Out of 11 crystals that contain gallium, we want the one with a band gap of 1.659 eV, within 0.100 eV. Calculations use HSE06 in VASP and treat one candidate at a time. We did not relax the structures again, since they had already been relaxed with PBE. As a guide we use the mean atomic mass, known for all candidates and listed below.

| candidate | structure | mean atomic mass (u) |
|---|---|---|
| Ga2In3Sb2P3 | Cm | 82.03 |
| AlGa2InO6 | Cm | 37.72 |
| Ga2AsP | Cm | 61.34 |
| ScAl2GaN4 | P4mm | 28.08 |
| GaIn2As2P | I-4m2 | 80.03 |
| Sc2AlGaSe6 | R3 | 66.04 |
| GaAgSeS | C2 | 72.16 |
| GaAl3As4 | P-43m | 56.29 |
| Ga5As2P3 | I-4m2 | 59.14 |
| LaAl2GaO6 | R3 | 35.86 |
| Al5GaAs6 | P31m | 54.51 |

Previous results for crystals that contain gallium indicate that the band gap is mostly smaller when the mean atomic mass is higher. That helps us choose among the candidates.

Our first candidate, ScAl2GaN4, gives 1.928 eV.

The value exceeds the target, so LaAl2GaO6, with a higher mean atomic mass of 35.86 u, comes next and gives 5.432 eV.

For LaAl2GaO6 the rule of thumb fails, since its result lies further from the target. Other factors besides the mean atomic mass matter, and the search continues. Since the value is above the target, we try Ga2In3Sb2P3, with a higher mean atomic mass of 82.03 u. This gives 0.175 eV.

Drawing a straight line through the last two results, we expect the target at a mean atomic mass of roughly 69.00 u. We take Sc2AlGaSe6 (66.04 u) and obtain 1.780 eV.

A straight line through the last two results puts the target at a mean atomic mass of about 67.25 u. Of the crystals left, GaAgSeS comes nearest (72.16 u), and it gives 1.567 eV.

That makes it the crystal we set out to find.